A search among crystals of space group Imm2 that contain phosphorus for a given band gap

Which of 12 crystals of space group Imm2 that contain phosphorus has a band gap of 1.27 eV, within 0.06 eV? The band gap is calculated with rev-vdW-DF2 in CP2K, one candidate at a time. Earlier calculations give the volume per atom of each candidate, listed below.

| candidate | volume per atom (Å³) |
|---|---|
| Al3SbAsP | 24.61 |
| In3SbAsP | 30.74 |
| Al2GaAs2P | 22.64 |
| Ga3SbAsP | 24.80 |
| P3N5 | 9.43 |
| AlIn4AsP4 | 25.78 |
| GaIn2P3 | 24.43 |
| B3As2P | 13.20 |
| AlIn2As2P | 26.23 |
| TaNbAsP | 16.80 |
| B3AsP2 | 12.43 |
| Ga2InP3 | 22.54 |

The search draws on a trend seen earlier for crystals of space group Imm2 that contain phosphorus: a larger volume per atom mostly comes with a smaller band gap. We start with GaIn2P3: 0.52 eV. Below target, so the search moves to TaNbAsP, with a smaller volume per atom (16.80 Å³), and obtains 0.00 eV. The result for TaNbAsP moved away from the target, against the rule of thumb, so the volume per atom is not all that counts. The search continues. Since the value is below the target, the next candidate has a smaller volume per atom: P3N5 at 9.43 Å³, giving 2.55 eV. Joining the last two results by a straight line gives a volume per atom of roughly 13.13 Å³. Among those left, B3As2P is nearest at 13.20 Å³. It yields 1.20 eV. The last two results, on a straight line, place the target near a volume per atom of 13.00 Å³. We take B3AsP2, the closest of the rest at 12.43 Å³, and obtain 1.23 eV. This crystal meets the target of 1.27 eV, and the search stops here.